## Searching films with (11-20) faces for a given electron affinity

Among 12 films with (11-20) faces, one is sought whose electron affinity is 3.115 eV, within 0.070 eV. Each candidate is calculated in turn, using LDA in CP2K 2026.2.

The table below lists the band gap of each candidate. These values come from earlier calculations.

```
candidate          crystal structure             film  band gap (eV)
GaInSb2(11-20)                  P3m1            4.5 Å          1.240
InAgSe2(11-20)                  P3m1            8.6 Å          0.771
Si3Ge2C(11-20)                  P3m1            3.6 Å          0.599
Ge2SnTe2Se(11-20)               P3m1            4.2 Å          0.568
CdHgSeS(11-20)                   R3m            6.3 Å          1.106
AgBr(11-20)                 wurtzite           17.4 Å          1.172
SnPbTeS(11-20)                   R3m            4.3 Å          1.086
Cd2TeSe(11-20)                   R3m            6.7 Å          1.432
Si2Ge(11-20)                    P3m1  5.9 Å, H-capped          1.496
NaYAsBr(11-20)                   R3m           12.4 Å          1.490
SnPbTeSe(11-20)                  R3m            8.8 Å          0.698
SiGe2Pb(11-20)                  P3m1            4.2 Å          0.388
```

The choice is guided by earlier results. For films with (11-20) faces, those with a larger band gap mostly show a smaller electron affinity. The search begins with Cd2TeSe(11-20), which gives 4.088 eV. This is too high. So the next candidate should have a larger band gap. It is Si2Ge(11-20), with a band gap of 1.496 eV. It gives 3.126 eV. So this crystal meets the target of 3.115 eV. The search stops.